Search among lead-doped crystals for a wanted change in volume per atom

Calculations with r2SCAN in the unnamed code were run one candidate at a time to find which of 13 lead-doped crystals had a change in volume per atom of 1.119 %, within 0.100 %.

Before the search began, we collected the distance to the site's neighbours of each candidate from earlier calculations, as shown in the table.

```
candidate   crystal structure                      defect  mean distance to neighbours (Å)
Ti2AlN               P6_3/mmc  Pb-doped, cell of 32 atoms                           2.6906
TaAs                   I4_1md  Pb-doped, cell of 36 atoms                           2.7502
GaCuSiO4                   Cc  Pb-doped, cell of 42 atoms                           2.3679
TiTaO4                 I4_1md  Pb-doped, cell of 36 atoms                           2.3459
GeNi2O4                spinel  Pb-doped, cell of 28 atoms                           2.0752
Ta2GaC               P6_3/mmc  Pb-doped, cell of 32 atoms                           3.0105
Ga5InN6                  P3m1  Pb-doped, cell of 36 atoms                           2.2763
Ag2SiTe3               Cmc2_1  Pb-doped, cell of 36 atoms                           3.1596
CaAl2             cubic Laves  Pb-doped, cell of 48 atoms                           2.9586
NaLiTaNbO6                 R3  Pb-doped, cell of 40 atoms                           2.5576
Zr2Hf2TiN5                R3m  Pb-doped, cell of 40 atoms                           2.4419
Ti2O3                    R-3c  Pb-doped, cell of 40 atoms                           2.4029
Cs4AgAu3O4               Fmm2  Pb-doped, cell of 36 atoms                           2.2136
```

Among lead-doped crystals, earlier results indicated that the change in volume per atom was mostly smaller where the distance to the site's neighbours was larger. The search was guided by this.

1. The first candidate was Pb-doped Ti2O3, whose change in volume per atom came out at 3.008 %.
2. Since the value was too high, the next candidate had a larger distance to the site's neighbours. This was Pb-doped CaAl2, with a distance to the site's neighbours of 2.9586 Å, and it gave 1.174 %.

This crystal met the requirement, and no further candidates were checked.